**Solution: the biaxial strain in the (001) plane needed for a given volume per atom of ScAlGaN3 (Imm2)**

We look for the biaxial strain in the (001) plane that brings the volume per atom of ScAlGaN3 (Imm2) to 9.653 Å³, allowing a deviation of 0.020 Å³. Each run uses LDA in GPAW 26.7.0. Runs are possible at -1, 0, +1 and +2 % and at no other setting.

We start at 0 %. The result is 9.492 Å³. It is known that stretching a crystal usually gives it more volume. Since the value so far is too low, this points the search toward +2 %, and that setting gives 9.790 Å³.

From a straight line through the two latest points, the target should be near +1.1 %. At +1 %, the nearest possible setting, we get 9.639 Å³. This is within the tolerance of the target, so the search ends here.